Strain along [001] under uniaxial stress as a handle on the volume per atom of MoSiGe (Cmmm)

The goal is to find the strain along [001] under uniaxial stress at which the volume per atom for MoSiGe (Cmmm) comes to 14.352 Å³, within 0.020 Å³. I ran PBE calculations in GPAW 26.7.0 at several settings. Only -2.4, -1.2, 0, +1.2 and +2.4 % are available as settings for the runs, so intermediate values can't be checked directly.

The first run, at 0 %, gives 14.476 Å³.

The value so far is too high. Since stretching a crystal usually gives it more volume, the next setting to try is -1.2 %, which gave 14.353 Å³.

This one is inside the tolerance, which ends the search.